Which of 12 crystals of space group P4/mmm comes to a density of 4.591 g/cm³, within 0.300 g/cm³, was determined through successive PBEsol calculations in GPAW 26.7.0, one candidate per run.

The following table lists the candidates with their previously known mean atomic masses.

| candidate | mean atomic mass (u) |
|---|---|
| HfSnPb2O6 | 80.76 |
| SrMgO2 | 35.98 |
| Cu2AuSn | 110.69 |
| NiSi | 43.39 |
| Mg6CuAu | 50.79 |
| GaAlAs2 | 61.64 |
| LaMnAu2 | 146.95 |
| TaRh6W | 122.78 |
| WSi2 | 80.00 |
| Ti2CuIr | 87.88 |
| AlCo2W | 82.17 |
| LiGa2Pd | 63.20 |

Earlier results for crystals of space group P4/mmm show that those with a higher mean atomic mass mostly have a higher density, and this trend guided the choice.

1. A calculation for NiSi, the first candidate, yields 6.495 g/cm³.
2. Since the value exceeds the target, the next candidate is SrMgO2, whose mean atomic mass is lower at 35.98 u. Its result is 4.309 g/cm³.

This crystal is therefore the one that was sought, and the search ended there.